Among 12 crystals that contain magnesium, a crystal with an effective electron mass of 0.39 mₑ, within 0.01 mₑ, is sought. Candidates are calculated one after the other with PBE in the unnamed code. Values of minimum direct gap from earlier calculations are given below for each candidate.

| candidate | minimum direct gap (eV) |
|---|---|
| MgSnO3 (R-3) | 2.786 |
| Mg2SiGeO6 (R3) | 4.555 |
| Mg2ZnHgO4 (Amm2) | 0.692 |
| BaMgTi2O6 (R3m) | 2.705 |
| Mg2Zn3Te3Se2 (R3m) | 0.685 |
| Mg5Hg2Te6Se (Imm2) | 1.117 |
| Mg2Cd4TeS5 (P3m1) | 0.361 |
| MgS (P3m1) | 3.368 |
| Mg5SeS4 (R3m) | 2.657 |
| Mg2ZnCdS4 (Pm) | 2.194 |
| Mg2SnSe3 (P-3m1) | 0.888 |
| MgZn2SeS2 (P3m1) | 1.683 |

For crystals that contain magnesium, it is known from earlier results that a larger minimum direct gap mostly goes with a larger effective electron mass. Candidates are chosen with this in mind.

1. A first calculation was made for MgSnO3, giving 0.28 mₑ.
2. Since the result was too low, MgS was chosen next for its larger minimum direct gap of 3.368 eV. A value of 0.26 mₑ was obtained.
3. Contrary to the rule of thumb, MgS gave a value further from the target, which shows that the minimum direct gap does not decide the matter alone. The search was then continued. To bring the result up, a candidate with a larger minimum direct gap is needed. The next calculation is for Mg2SiGeO6, with a minimum direct gap of 4.555 eV, and gives 0.39 mₑ.

The result matches the target, 0.39 mₑ, and this crystal is accepted. The search is completed after three runs.